# Selection among crystals of three elements by minimum direct gap

Calculations with MN15-L in VASP 6.6.1 are carried out on 12 crystals of three elements, one at a time, to find one with a minimum direct gap of 1.5 eV, within 0.2 eV. The crystal structures used in these calculations had previously been relaxed with r2SCAN.

The table below gives the known mean atomic mass of every candidate.

\begin{tabular}{lr}
\hline
candidate & mean atomic mass (u) \\
\hline
ZnSnO3 (R3c) & 46.4 \\
NaNbO3 (R-3) & 32.8 \\
GeSnO4 (Pmmm) & 42.6 \\
MgHgTe2 (P3m1) & 120.0 \\
Ba2Bi2O5 (P2\_1/c) & 85.8 \\
LiNbO3 (R3c) & 29.6 \\
TiGeO4 (Pmmm) & 30.7 \\
ZnGeO3 (R-3) & 37.2 \\
Ga4SbAs3 (Amm2) & 78.2 \\
HgCdTe2 (P3m1) & 142.1 \\
MgSO4 (Cmcm) & 20.1 \\
Mg2PbS3 (P-3m1) & 58.7 \\
\hline
\end{tabular}

For crystals of three elements, previous results indicate that the minimum direct gap is mostly smaller where the mean atomic mass is higher. The next candidate is chosen on this basis.

The first candidate is Mg2PbS3, whose minimum direct gap comes out as 2.7 eV. As the result is too high, a candidate with a higher mean atomic mass is taken next. For Ba2Bi2O5 (85.8 u), the calculation gives 2.4 eV. The target has been exceeded, which calls for a higher mean atomic mass. The next candidate is MgHgTe2, with 120.0 u, and the result is 0.6 eV. The search ends without a match. Based on the results so far and the rule that guided the search, the wanted crystal should have a mean atomic mass between 85.8 u and 120.0 u, but none of the remaining candidates falls in that interval. After three runs, the closest result was that of Ba2Bi2O5, at 2.4 eV.